This section traces a search for the share of Zn replaced by Cd at which the volume per atom of MgZn5O6 (Cm) equals 12.9 Å³, within 0.3 Å³, based on PBE+D3 calculations performed in CP2K 2026.2. No settings other than 0, 40, 60 and 100 % were considered in the runs.

Starting at 40 %, the result is 13.7 Å³.

This is too high, and a single run does not show which way to go, so a second run is made at 60 %. It gives 14.4 Å³.

A straight line through the last two runs reaches the target at about 17 %. The nearest available setting is 0 %, which gives 12.3 Å³.

It is not possible to reach 12.9 Å³ within the tolerance with the available settings. The two neighbouring settings 0 % and 40 % give results on either side of it, the closer being 0 % at 12.3 Å³. Taking a straight line between them, the target would correspond to about 17 %.